Search for the pressure that brings the minimum direct gap of Si2N2O (Cmc2_1) to 6.05 eV, within 0.07 eV. The values are calculated with SCAN in VASP. The calculations can be done at 0, 4, 8 and 16 GPa and at no other setting.

The search begins at 0 GPa, with a result of 5.60 eV.
A value that is too low at an end setting leaves one direction open. The search takes that direction. 4 GPa gives 5.90 eV.
The value moved toward the target but did not reach it. A run further on, at 8 GPa, gives 6.24 eV.
No setting meets the tolerance. 4 GPa and 8 GPa are neighbouring settings. The target 6.05 eV lies between their results, but neither result is close enough. The closer one is 4 GPa, with 5.90 eV. A straight line between the two results reaches the target at about 5.8 GPa.